Task: find which of 12 crystals of space group I-4m2 has a mean nearest-neighbour distance of 1.81 Å, within 0.05 Å. The mean nearest-neighbour distance is calculated for one candidate at a time, with r2SCAN in VASP 6.6.1. The table lists the known mean atomic mass of each candidate.

```
candidate   mean atomic mass (u)
ZnHg2Se3                     117
TaVBi2O8                      65
GaIn2AsP2                     73
Ga2GeS4                       49
AlB2N3                        15
HfGeO4                        53
SnBi2Te4                     150
ZrBN2Cl                       33
SnSb2Te4                     125
Si7Sn3                        55
SnAs2Te4                     111
TiNbSiGeO8                    31
```

Earlier results on crystals of space group I-4m2 are used here. In that group, the mean nearest-neighbour distance is mostly larger where the mean atomic mass is higher.

Start: Ga2GeS4, with a mean nearest-neighbour distance of 2.38 Å.

Too high, so we look for a lower mean atomic mass. AlB2N3 has 15 u. It gives 1.65 Å.

By a straight line through the last two results, the target lies near 22 u in mean atomic mass. TiNbSiGeO8 is closest at 31 u. It gives 1.75 Å.

A straight line through the last two results puts the target at a mean atomic mass of about 41 u. Of those left, ZrBN2Cl comes nearest (33 u). It gives 1.79 Å.

That matches the target of 1.81 Å. This is the crystal sought.